### Finding a target band gap among crystals of three elements

Which of 14 crystals of three elements has a band gap of 3.13 eV, within 0.20 eV? I calculated the band gap with HSE06 in PySCF, one candidate at a time. For the structures I relied on a prior relaxation with PBEsol.

The known mean atomic mass of the candidates is as follows.

```
candidate         mean atomic mass (u)
Al2SbP (P3m1)                       52
SiPbS4 (I-4)                        61
Zn4Se3S (P-4m2)                     66
GaBP2 (P-4m2)                       36
LaYCl6 (P-6)                        55
ZrSiO4 (F-43m)                      31
Ge2TeS (Cm)                         76
ScBN2 (P3m1)                        21
SnPb3S4 (P4/mmm)                   109
Cd3HgTe4 (P-43m)                   131
TlBiS2 (R-3m)                      119
Al2InP3 (I-4m2)                     44
In3SbAs2 (P3m1)                    103
Zn2SeS (P3m1)                       60
```

For crystals of three elements, earlier results indicate that a higher mean atomic mass mostly goes with a smaller value of band gap, and I chose the candidates with this in mind. I started with Ge2TeS, which gives 0.83 eV. Too low, so I looked for a lower mean atomic mass and took GaBP2 (36 u). The result is 1.10 eV. Since the result is too low, the next candidate has a lower mean atomic mass. I chose ScBN2 (21 u), which gives 3.11 eV. This is the crystal sought, with a value that matches 3.13 eV within the tolerance.